The question is at which biaxial strain in the (0001) plane the birefringence of KAlSiO4 (P31c) reaches -0.0014, within 0.0007. Calculations with PBEsol in VASP 6.6.1 answer it. Calculations are available only at -3, -2, -1 and 0 %, so the answer must be chosen from these settings.

Starting at -2 % gives 0.0035.

The result lies above the target, but one run cannot tell which way the setting should move. A run at 0 % gives -0.0035.

A straight line through the last two runs reaches the target near -0.6 %. The nearest available setting, -1 %, gives 0.0000.

With -0.0014 lying between the results for the adjacent settings -1 % and 0 %, and neither result within the tolerance, no setting qualifies. The result for -1 %, 0.0000, is the closest. Linear interpolation suggests about -0.6 % as the setting that would reach the target.

The following table summarizes every run in the sequence in which it was carried out.

| strain (%) | birefringence, extraordinary less ordinary index |
|---|---|
| -2 | 0.0035 |
| 0 | -0.0035 |
| -1 | 0.0000 |